Band gap of AlSe (single layer) as a function of biaxial strain in its plane

Target: a band gap of 1.96 eV for AlSe (single layer), within 0.01 eV. Setting varied: biaxial strain in its plane. Method: rev-vdW-DF2 in CP2K. For this question, the choice is limited to -2, -1, 0, +1 and +2 %, since those are the only settings at which runs are possible.

The first run, at 0 %, gives 2.07 eV. Too high. One run is not enough to know which way to go, so the next run is at +2 %. It gives 1.96 eV. This is acceptably close to the target of 1.96 eV, so the search is complete.